Selecting from crystals of four elements by mean nearest-neighbour distance

Problem: which of the 12 crystals of four elements has a mean nearest-neighbour distance of 2.560 Å, to within 0.030 Å? The mean nearest-neighbour distance is calculated with PBEsol in VASP, one candidate at a time.

The table gives the known mean atomic mass of each candidate.

| candidate | mean atomic mass (u) |
|---|---|
| MnFe2CoGe2 (P3m1) | 61.8 |
| CaCuSeO (Pmmm) | 49.6 |
| Y2Al2GaN5 (R3m) | 37.2 |
| Sr2ZrTiO6 (P4/mcc) | 41.0 |
| MnCdCoSi (P4mm) | 63.6 |
| TaNbAg2O6 (Fm-3m) | 58.6 |
| ScHf2AgO6 (I-42m) | 60.6 |
| TaNbRu2Sb2 (P-4m2) | 119.9 |
| TaMoCN (P3m1) | 75.7 |
| Ga2In4Sb5P (P3m1) | 103.2 |
| Hf2TiSnO8 (Immm) | 54.3 |
| MnNiPdGe (F-43m) | 73.2 |

Among crystals of four elements, a higher mean atomic mass has mostly gone with a larger mean nearest-neighbour distance in earlier results, and we use this to choose.

First, MnCdCoSi: 2.451 Å. Too low. We therefore take MnNiPdGe, whose mean atomic mass is higher (73.2 u), and obtain 2.573 Å. This crystal therefore meets the requirement, which ends the search.